Looking through crystals of four elements for the right band gap

Here the task was to find, among 10 crystals of four elements, a crystal with a band gap of 0.943 eV (tolerance 0.100 eV). We worked through them one by one with PBEsol calculations in GPAW.

Earlier calculations had already given us the formation energy of all the candidates. They are listed here.

| candidate | formation energy (eV/atom) |
|---|---|
| Al2Pt4P3I3 (P3m1) | −0.36 |
| ZrHfRu2O8 (C222) | −2.10 |
| Ba3Zr2HfO9 (P4/mmm) | −3.39 |
| ScPbSe2I (I-4m2) | −0.93 |
| Cu6SbAsSe8 (Amm2) | −0.14 |
| Ca2ZrSnO6 (Pm) | −2.74 |
| Sr2Zr2Te3Se3 (Amm2) | −1.27 |
| Ca8Bi3PO2 (Amm2) | −1.60 |
| ZrHfPb2O6 (P4mm) | −2.54 |
| NbSbAs2I2 (Imm2) | −0.20 |

The choice was guided by earlier results for crystals of four elements, where those with a higher formation energy mostly had a smaller band gap.

We picked Cu6SbAsSe8 to start with, and it came out at 0.000 eV. The value was too low. Next came ScPbSe2I, a crystal with a lower formation energy (−0.93 eV/atom), and it gave 0.862 eV. That result met the target, and we were done after two runs.